For Li (hcp), the shear strain between [11-20] and [1-100] giving a mean nearest-neighbour distance of 3.06 Å, within 0.01 Å, was sought. The runs used MEAM in LAMMPS. Runs were available for 0, +1.8, +3.6 and +5.4 %, and only for these.

Starting at +5.4 %, the calculation returned 3.04 Å. Next came +3.6 %, which gave 3.06 Å. It was chosen because the first run, made at an extreme setting, had given a value that was too low, leaving settings on one side only. This lay close enough to 3.06 Å, and the search was ended after two runs.